# Crystals that contain barium: search by mean nearest-neighbour distance

This search goes through 15 crystals that contain barium until one reaches a mean nearest-neighbour distance of 2.89 Å within 0.03 Å. Calculations use PBEsol in GPAW 26.7.0, one candidate at a time.

For all candidates, the mean atomic mass is known in advance:

```
candidate	structure	mean atomic mass (u)
BaAl2PbO6	I-42m	49
BaSrTiSnO6	I-4	49
Ba3GeO	Pm-3m	100
Ba2CoMoO6	Fm-3m	53
BaNi2BiAs	I4mm	108
BaSiCO	P3m1	48
BaZrTe3	P6_3/mmc	122
BaZrSeO2	P4/mmm	68
BaSr2O3	P-3m1	60
BaCaZrTiO6	F-43m	41
Ba3Zr2HfO9	Cmmm	61
BaSnCO	P3m1	71
Ba3SrSi8	R32	60
BaSn2PbO6	P4/mmm	68
Ba3Ge4	Cmmm	100
```

Among crystals that contain barium, a higher mean atomic mass has mostly gone with a larger mean nearest-neighbour distance in earlier results. The search uses this to pick candidates. The first candidate is BaSr2O3, with a mean nearest-neighbour distance of 2.61 Å. Too low. The next candidate, BaZrSeO2, has a higher mean atomic mass of 68 u and gives 2.41 Å. Contrary to the rule of thumb, BaZrSeO2 moved the result away from the target. The mean atomic mass alone does not decide. Since the value is too low, we choose Ba3GeO, whose mean atomic mass is higher at 100 u. The result is 2.89 Å. This crystal matches the target of 2.89 Å, and the search ends after three runs.